For Zn2SiGeN4 (Pc), the volume per atom depends on strain along [001] under uniaxial stress. The aim is a value of 10.66 Å³, within 0.01 Å³. The calculations are done with PET-MAD-S 1.6 in UPET. The settings at which a calculation may be performed are restricted to -2.4, -1.2, 0, +1.2 and +2.4 %.

A first calculation at 0 % gives 10.80 Å³. So far the result was too high. It is known that stretching a crystal usually gives it more volume. That pointed to -1.2 % as the next setting. The run gave 10.73 Å³. A linear estimate from the last two runs points to about -2.4 %. The run at -2.4 % is the nearest possible. Its value is 10.66 Å³. The value is close enough to the target. No further runs are needed.